This search looks for the share of Ti replaced by Al at which the Poisson's ratio of TiB2 (P6/mmm) equals 0.134 within 0.006. Each run is a PBEsol calculation in Quantum ESPRESSO. Runs are possible at 0, 33.3, 66.7 and 100 %, and at no settings outside this list.

Starting at 0 %, I get 0.120. Run one was made at the extreme setting and fell short of the target. With the remaining settings all on one side, 33.3 % came next. Its result was 0.152. No setting meets the target. Settings 0 % and 33.3 % are neighbours, and 0.134 falls between their results, yet both miss by more than the tolerance. I report 0 % as the closest, at 0.120, and note that linear interpolation puts the target near 15 %.